The question was at which pressure the lattice parameter a of SrSnO3 (I4/mcm) reaches 5.655 Å, within 0.004 Å. We answered it with HSE06 calculations in VASP. The possible settings were 0, 1.5, 3 and 6 GPa, and runs were restricted to these.

We started at 0 GPa, which gave 5.674 Å. Because pressure usually shortens the lattice parameters and the last result was too high, the next setting followed directly: 3 GPa. Its run gave 5.637 Å. From a linear estimate through the last two runs, the target lay at about 1.5 GPa. We ran the nearest available setting, 1.5 GPa, and got 5.655 Å. It lay within the tolerance, and the search stopped there.

Below, the runs described so far are listed in the order they were carried out.

```
pressure (GPa)  a (Å)
0               5.674
3               5.637
1.5             5.655
```